# Setting the ionisation energy of MgTe (rock salt) by adjusting the thickness of a film with (110) faces

The question here is at which thickness of a film with (110) faces the ionisation energy of MgTe (rock salt) reaches 4.83 eV, to within 0.01 eV. We answer it with PBEsol calculations in VASP. Any answer must be taken from the settings that can actually be run, which are 4.2, 8.4, 12.5 and 16.7 Å.

Starting at 16.7 Å, the result is 4.72 eV. The first run used the setting at one end of the range, and its value came out too low. That leaves only the settings on one side, so 12.5 Å is tried next. It gives 4.75 eV.

That was a move in the right direction, though not far enough, so we go on to 8.4 Å, which gives 4.83 eV. The result lies within the tolerance, which ends the search after three runs.